# How I found the pressure for a chosen change in volume per atom in GaAlAs2 (P3m1)

The question is at which pressure the change in volume per atom of GaAlAs2 (P3m1) reaches -0.66 %, within 0.10 %. I answered it with PBE+D3(BJ) calculations in GPAW. The only settings I can do runs at are 0.5, 1, 1.5 and 2 GPa.

I started at 1 GPa and got -1.35 %. This is below the target, but one run isn't enough to know where to go, so the second run was at 0.5 GPa, giving -0.69 %. That is within the tolerance, so I stopped there.